# Finding the biaxial strain in the (001) plane that gives MgZnCd2Se4 (I-4) the volume per atom I want

Which biaxial strain in the (001) plane brings the volume per atom of MgZnCd2Se4 (I-4) to 27.2 Å³, within 0.1 Å³, can be answered with PBE calculations in VASP 6.6.1, and that is what was done here. Runs are only possible at -2.4, -1.2, 0, +1.2 and +2.4 %, so the answer has to come from one of those settings.

The search begins at 0 %, which gives 27.4 Å³.

Because stretching a crystal usually gives it more volume, a result that is too high points toward −2.4 %. Running that setting gives 26.9 Å³.

Drawing a straight line through the two most recent points puts the target near −1.0 %, so the next run is at −1.2 %, the closest setting available, and it yields 27.1 Å³.

That meets the target within the tolerance, so we can stop here.